Calculations with PET-OMat-S in UPET, one candidate at a time, are used to find which of 15 crystals of space group P4/mmm that contain rhodium has an elastic constant C44 of 51.17 GPa, within 3.00 GPa. For each candidate, the volume per atom is available from earlier calculations, as listed here.

| candidate | volume per atom (Å³) |
|---|---|
| Al2RhIr | 13.61 |
| Ga2RhRu | 13.91 |
| Al4CuRh | 16.73 |
| Fe2NiRh | 12.51 |
| CuAg2Rh | 15.31 |
| Fe5Pd3Rh2 | 13.58 |
| Al4Ni2AgRh | 13.53 |
| Al4CoNiRh2 | 12.78 |
| Ti2MnRh | 14.00 |
| NbCo2Rh | 13.07 |
| Al2PtRh | 14.15 |
| Al8Co3Ni4Rh | 12.09 |
| Al5RhMo2 | 15.12 |
| Ti2AlRh | 15.63 |
| Al5RhWMo | 15.11 |

Among crystals of space group P4/mmm that contain rhodium, a larger volume per atom mostly goes with a lower elastic constant C44, according to earlier results. This helps us choose the next candidate.

Our first choice is Fe5Pd3Rh2, which gives 98.27 GPa. This is too high, so we turn to a crystal with a larger volume per atom: Ti2AlRh, with 15.63 Å³. It gives 52.38 GPa. This crystal meets the requirement, and we stop here after two runs.